Using PBEsol in Quantum ESPRESSO, we searched for the share of H replaced by I giving a transverse speed of sound of 7.5 km/s for LiH (rock salt), to within 0.3 km/s. The search was limited to the settings for which runs were possible, namely 0, 25, 75 and 100 %.

At 25 %, the first result was 3.0 km/s.

The result fell short of the target. To find the direction, a second run followed at 75 %, which gave 2.1 km/s.

Reversing direction, we ran at 0 %, with a result of 7.3 km/s.

The value was within the tolerance, which ended the search.